Finding the biaxial strain in the (0001) plane that gives TiB2 (P6/mmm) the density we want

Here we're looking for the biaxial strain in the (0001) plane that gives TiB2 (P6/mmm) a density of 4.38 g/cm³, within 0.01 g/cm³. The calculations are done with PBE in SIESTA 5.4.2. The runs are limited to -1, 0, +1 and +2 %, with nothing in between.

At 0 %, the result is 4.46 g/cm³. The value so far is too high, and we know that stretching a crystal usually lowers its density. That points us to +1 %, which gives 4.39 g/cm³. That lands inside the tolerance around the target of 4.38 g/cm³, so we stop.